The runs below search for the pressure that gives TiTa2Nb2Ru5 (P4/mmm) a lattice parameter a of 3.061 Å, allowing 0.001 Å either way. They were done with PBE in VASP 6.6.1. The data set contains runs for 0, 2.5, 5 and 7.5 GPa, and for no other settings.

A first run is made at 0 GPa. It gives 3.071 Å.

The current value is too high, and pressure usually shortens the lattice parameters. The search therefore moves to 5 GPa, which gives 3.051 Å.

Drawing a straight line through the last two results puts the target near 2.5 GPa. The closest setting that can be used is 2.5 GPa, and it gives 3.061 Å.

This meets the target of 3.061 Å within the tolerance. The search took three runs in total.